The question was which of 10 crystals that contain hafnium has a band gap of 3.819 eV, within 0.200 eV. We calculated the band gap for one candidate at a time with PW91 in VASP. We did not relax the structures again. They had been relaxed earlier with PBEsol. We used the known mean atomic mass of the candidates, listed here.

| candidate | structure | mean atomic mass (u) |
|---|---|---|
| HfWTe8 | P422 | 138.3 |
| HfSi | Pnma | 103.3 |
| BaSrHf2O6 | Amm2 | 67.8 |
| Hf2SiSnO8 | I-4m2 | 52.6 |
| Sr2ZrHfO6 | P4/mbm | 54.1 |
| Zr2HfSnO8 | I-4 | 50.6 |
| HfWO5 | I4mm | 63.2 |
| Zr3Hf | P6_3/mmc | 113.0 |
| MgHf2ZnO6 | R3 | 54.3 |
| HfAl2PbO6 | R32 | 53.6 |

The choice followed earlier results for crystals that contain hafnium, in which a higher mean atomic mass was mostly accompanied by a smaller band gap.

For BaSrHf2O6, the first candidate, the result was 2.896 eV. Since the result was too low, we chose Zr2HfSnO8, with a lower mean atomic mass (50.6 u). Its result was 3.819 eV. So this was the crystal in question, found after two runs.